The task is to identify which of 14 crystals that contain germanium has a longitudinal speed of sound of 3.13 km/s within 0.20 km/s. Candidates are calculated one after another with PET-MAD-S 1.6, using UPET 0.3.1.

Earlier calculations provide the mean nearest-neighbour distance of every candidate, as summarised in the table below.

```
candidate             mean nearest-neighbour distance (Å)
Ac4LiHgGe2 (R-3m)                                  3.3622
W2Si3Ge (Amm2)                                     2.6041
Zn4SiGe3N8 (P1)                                    1.8639
TaNbGe4 (F222)                                     2.6378
Zr3GeO8 (Pmmm)                                     2.0191
Ge5SnN8 (Pm)                                       1.8471
Si3Ge (P3m1)                                       2.3711
Si5Ge3PbC3 (Cm)                                    2.0569
TaWSi2Ge2 (P4mm)                                   2.6638
TaSi4Ge4C (R3m)                                    2.2491
SiGe8Sn (Cm)                                       2.4557
GePb2C (R3m)                                       2.4271
ZnCu2GeTeSe3 (P1)                                  2.4326
Ge8Sn4Te8Se3S (P3m1)                               2.8020
```

The choice of the next candidate was guided by earlier results for crystals that contain germanium, according to which the longitudinal speed of sound mostly falls as the mean nearest-neighbour distance rises.

For Ge5SnN8, the first candidate, the longitudinal speed of sound is calculated to be 6.77 km/s. This result is too high, so a crystal with a larger mean nearest-neighbour distance is taken next: TaWSi2Ge2, with a mean nearest-neighbour distance of 2.6638 Å. It gives 5.78 km/s. With the result above the target, Ac4LiHgGe2 is selected next for its larger mean nearest-neighbour distance of 3.3622 Å. This yields 2.50 km/s. With the result below the target, Ge8Sn4Te8Se3S is selected next for its smaller mean nearest-neighbour distance of 2.8020 Å. This yields 3.10 km/s. This crystal is thus the one sought, and no further candidates were calculated. In total, four runs were made.